Matching a wanted volume per atom within crystals that contain yttrium: a computational search

Which of 14 crystals that contain yttrium has a volume per atom of 10.35 Å³, within 0.80 Å³? We calculate the volume per atom one candidate at a time with LDA in VASP. The mean atomic mass is already known for each candidate and is listed below.

```
candidate     structure  mean atomic mass (u)
Y4As2Te3          P-6m2                  98.7
YNbSiGeO8         I-4m2                  34.2
La3YO6               Cm                  60.2
La3Y         Cu3Au type                 126.4
YAl3         Cu3Au type                  42.5
Y2ScNb             Pmm2                  78.9
YS            rock salt                  60.5
YSe           rock salt                  83.9
YAgS2O8            Amm2                  32.4
YScAl2O6          P-3m1                  28.4
Y2Sc4AlInN8        Fmmm                  38.2
Y3AlO6              R-3                  39.0
Cs2YAsSe          P-6m2                 101.7
CaY2Se4          spinel                  76.3
```

Among crystals that contain yttrium, a higher mean atomic mass has mostly gone with a larger volume per atom in earlier results. We use this to pick candidates. Our first calculation, for Y3AlO6, yields 12.51 Å³. The result is above the target. Next is YNbSiGeO8, with a lower mean atomic mass of 34.2 u, giving 11.19 Å³. To bring the value down, the search moves to a lower mean atomic mass and takes YAgS2O8 (32.4 u), which gives 11.98 Å³. The result for YAgS2O8 moved away from the target, against the rule of thumb, so the mean atomic mass is not all that counts. We continue the search. To bring the value down, the search moves to a lower mean atomic mass and takes YScAl2O6 (28.4 u), which gives 10.74 Å³. This crystal fits the search, and no further candidates need to be checked.